Goal: a formation energy of -1.7413 eV/atom (tolerance 0.0600 eV/atom) among 10 crystals of space group Amm2. Method: PBE in VASP 6.6.1, one candidate per run.

Earlier calculations provide the mean nearest-neighbour distance for all candidates. I list them here.

```
candidate,mean nearest-neighbour distance (Å)
Nb7WCN5,2.16
K2Ta2P3Cl3,2.65
MgCd2CuO4,2.05
Ti5NiGeSn,2.63
In3Pt3BC,2.36
Sc3Cu2AuSi3,2.57
K4BiSbO5,2.29
CaTi2PbO6,1.97
Lu3In2Pt3Sn,2.85
MgGeO2,2.09
```

Earlier results for crystals of space group Amm2 link the two properties: a larger mean nearest-neighbour distance mostly means a higher formation energy. I pick the candidate accordingly. Starting candidate: K4BiSbO5, result -1.3469 eV/atom. Since the value exceeds the target, I took Nb7WCN5, whose mean nearest-neighbour distance is smaller at 2.16 Å. The result was -0.8291 eV/atom. The result for Nb7WCN5 moved away from the target, against the rule of thumb, so mean nearest-neighbour distance alone does not settle the matter. I continued the search. To bring the value down, I picked CaTi2PbO6, with a smaller mean nearest-neighbour distance (1.97 Å), and got -2.7483 eV/atom. Since the value falls short of the target, I took MgGeO2, whose mean nearest-neighbour distance is larger at 2.09 Å. The result was -1.7236 eV/atom. With this result inside the tolerance, I have found the crystal, after four runs.